### Selecting from crystals that contain thallium by Debye temperature

The task is to find, among 10 crystals that contain thallium, a crystal with a Debye temperature of 152.02 K within 9.00 K. We use LDA in CP2K 2026.2 and treat the candidates one by one.

Previous calculations provide the volume per atom of all candidates, and the following table summarizes them.

| candidate | volume per atom (Å³) |
|---|---|
| Al2TlP3 (I-4m2) | 21.94 |
| CaTl3 (Cu3Au type) | 26.18 |
| Sc6TlSnB2 (Fm-3m) | 19.00 |
| TlBiS2 (P6_3/mmc) | 25.46 |
| TlBiO3 (cubic perovskite) | 15.21 |
| KTlBr2 (P-3m1) | 33.47 |
| LaTlHg2 (Heusler) | 25.04 |
| Tl2Te5 (I4/m) | 33.26 |
| InTlS2 (P6_3/mmc) | 22.77 |
| TlAgSe2 (I-42d) | 27.78 |

The choice of the next candidate follows a trend seen in earlier results for crystals that contain thallium: a larger volume per atom mostly comes with a lower Debye temperature.

A first calculation, for Al2TlP3, returns 357.64 K.

Since the result exceeds the target, the next candidate has a larger volume per atom. We take Tl2Te5 (33.26 Å³) and find 142.83 K.

We are below the target and move to TlAgSe2, whose volume per atom of 27.78 Å³ is smaller. This gives 155.04 K.

With this crystal the search reaches its goal. It takes three runs in all.